The task: find one of 12 tin-doped crystals whose substitution energy is 1.084 eV, within 0.070 eV. We calculate candidates one by one with PBE+D3(BJ) in GPAW.

Earlier work gives us the distance to the site's neighbours for all candidates. The table collects them.

```
candidate	crystal structure	defect	mean distance to neighbours (Å)
Ga4Se3S	P3m1	Sn-doped, cell of 32 atoms	2.639
Bi4Se3	R-3m	Sn-doped, cell of 28 atoms	2.984
Ga3InTe4	P3m1	Sn-doped, cell of 32 atoms	2.834
Ga2In2TeSe3	P3m1	Sn-doped, cell of 32 atoms	2.760
GaInTeSe	P-6m2	Sn-doped, −0.5% biaxial strain in the (0001) plane, cell of 32 atoms	2.730
Al3Ga5Se8	P3m1	Sn-doped, cell of 48 atoms	2.700
GaS	P6_3/mmc	Sn-doped, +1% biaxial strain in the (0001) plane, cell of 32 atoms	2.588
HfPtSe4	P-3m1	Sn-doped, cell of 24 atoms	2.683
Al4TeSeS2	P3m1	Sn-doped, cell of 32 atoms	2.605
Ga3InS4	P3m1	Sn-doped, cell of 32 atoms	2.601
Bi2Sb2Te5Se	Cm	Sn-doped, cell of 30 atoms	3.104
InS	P6_3/mmc	Sn-doped, cell of 32 atoms	2.671
```

Among tin-doped crystals, a larger distance to the site's neighbours mostly goes with a lower substitution energy, as earlier results show. This guides our next pick. Sn-doped HfPtSe4 goes first. It gives -0.142 eV. The result lies below the target. The next candidate needs a smaller distance to the site's neighbours. We take Sn-doped GaS (2.588 Å) and get 1.762 eV. The result lies above the target. The next candidate needs a larger distance to the site's neighbours. We take Sn-doped InS (2.671 Å) and get 1.170 eV. Compare the remaining candidates with the range from 2.671 Å to 2.683 Å. The results so far and the search rule put the wanted distance to the site's neighbours inside this range. No untried candidate lies inside it. The search therefore ends without a result. Of the crystals computed, Sn-doped InS gives the closest value, 1.170 eV.